The strain along a shortest lattice vector under uniaxial stress required for a target electron affinity in GaIn2Se3 (single layer)

To locate the strain along a shortest lattice vector under uniaxial stress that brings the electron affinity of GaIn2Se3 (single layer) to 3.972 eV (tolerance 0.005 eV), we carried out a series of WC calculations with GPAW 26.7.0. Structural relaxation had been carried out beforehand using PBEsol. Calculations are available only at the following settings: -1, -0.5, 0, +0.5 and +1 %.

The search started at 0 % with a result of 4.019 eV. This is too high, and since the direction of change is not yet known, a second run was made at -1 %. It gives 3.969 eV. This agrees with the target of 3.972 eV within the tolerance, and the search ends after two runs. Interpolated between the runs, exactly 3.972 eV would be attained at roughly -0.940 %.